Finding the pressure at which Rb2Sn2H5Br (P4/mmm) reaches a set lattice parameter c

This search finds the pressure that gives Rb2Sn2H5Br (P4/mmm) a lattice parameter c of 10.066 Å, within 0.040 Å. Each run is a PBE calculation in CP2K 2026.2. No setting other than 0, 1, 2, 3 and 4 GPa can be run.

Starting at 0 GPa, the value is 10.803 Å. The current value is too high, and pressure usually shortens the lattice parameters. This points to 2 GPa as the next setting. It gives 10.279 Å. By a linear estimate the target lies at about 2.8 GPa. The run at 3 GPa, the nearest setting, gives 10.147 Å. The linear estimate from the last two runs is about 3.6 GPa. The closest setting available is 4 GPa, which gives 10.041 Å. With 10.041 Å at 4 GPa, the target is met after four runs.

The table gives every run from this text, in order of execution.

| pressure (GPa) | c (Å) |
|---|---|
| 0 | 10.803 |
| 2 | 10.279 |
| 3 | 10.147 |
| 4 | 10.041 |